The question is which of 14 crystals that contain cadmium has a transverse speed of sound of 1.67 km/s, within 0.03 km/s. The transverse speed of sound is calculated for one candidate at a time, with PBEsol in VASP.

The table below gives the mean nearest-neighbour distance for each candidate. These values come from earlier calculations.

```
candidate,mean nearest-neighbour distance (Å)
MgCd2Se3 (P3m1),2.60
Cd3BN3 (P4/mmm),1.89
Mg3Zn2CdSe6 (P31m),2.50
Mg2ZnCdS4 (P3m1),2.41
BeCd2Se3 (I-4m2),2.45
Cd2HgTeS2 (P3m1),2.58
BaCdF4 (R-3m),2.39
Be2Cd3Se4S (I-4m2),2.42
Na4ZnCdS4 (I222),2.53
ZnCd2Te2S (I-4m2),2.60
AlCd2AgTe4 (I-42m),2.69
MgCdTeSe (P3m1),2.64
Zn2CdS3 (P3m1),2.35
Sr2CdSe2F2 (P-4m2),2.55
```

We use a rule from earlier results for crystals that contain cadmium. In these crystals, the transverse speed of sound mostly falls as the mean nearest-neighbour distance rises. So a larger mean nearest-neighbour distance points to a lower transverse speed of sound.

First, Cd3BN3 is calculated. Its transverse speed of sound is 2.12 km/s. Since the result is too high, the next candidate has a larger mean nearest-neighbour distance. It is Zn2CdS3, whose mean nearest-neighbour distance is 2.35 Å. The calculation gives 2.43 km/s. Zn2CdS3 did not bring the value closer to the target. The rule of thumb fails in this case. So the mean nearest-neighbour distance does not settle everything. We go on with the search. Since the result is too high, the next candidate has a larger mean nearest-neighbour distance. It is AlCd2AgTe4, whose mean nearest-neighbour distance is 2.69 Å. The calculation gives 1.66 km/s. The result lies within the tolerance. So this is the crystal sought.